Calculations (PBEsol, SIESTA 5.4.2) are used to find at which biaxial strain in the (0001) plane the volume per atom of CsK2 (P6_3/mmc) equals 67.6 Å³, to within 0.1 Å³. Calculations can be carried out at -3, -2, -1 and 0 % and at no other settings.

At 0 %, 70.5 Å³ is obtained. Because stretching a crystal usually gives it more volume, and the value obtained so far is too high, the search was moved to -1 %. This run gave 69.6 Å³. The last two runs, joined by a straight line, put the target near -3.2 %. At -3 %, the nearest available setting, 67.6 Å³ is obtained. This meets the target: -3 %, with 67.6 Å³, after three runs.

The runs described above are tabulated below in order of execution.

```
strain (%)  volume per atom (Å³)
0                           70.5
-1                          69.6
-3                          67.6
```